### Setting the volume per atom of Sc2AsTe (R-3m) by varying the share of Sc replaced by Y

The task is to find the share of Sc replaced by Y that brings the volume per atom of Sc2AsTe (R-3m) to 23.5 Å³, within 0.2 Å³. Each run is a calculation with PBEsol in the unnamed plane-wave code. Only the settings 0, 33.3, 50, 83.3 and 100 % can be computed. Values between them are not available.

We begin at 83.3 %. The result is 25.3 Å³. This is too high. One run does not show which way to go. A second run is therefore made at 100 %. It gives 25.9 Å³.

The last two runs define a straight line. It meets the target at roughly 33 %. The closest setting available is 33.3 %, with a result of 23.4 Å³. That value falls within the tolerance, and the search stops here.